Adjustment of share of Ir replaced by Ag for a prescribed volume per atom of Ir (fcc)

Sought: the share of Ir replaced by Ag that gives Ir (fcc) a volume per atom of 15.4 Å³, within 0.1 Å³. All runs were made with LDA in SIESTA. No settings other than 0, 25, 75 and 100 % were considered in the calculations.

A first run is made at 0 %. It gives 13.8 Å³.

A value that was too low was obtained in the first run, which used one of the two extreme settings. The remaining candidates all lay on one side, and 25 % was taken next. The result was 14.3 Å³.

By a linear estimate from the last two runs, the target lies at about 80 %. The run is made at the nearest available setting, 75 %, and gives 15.4 Å³.

The target 15.4 Å³ is thereby reached within the tolerance, and no further runs were made.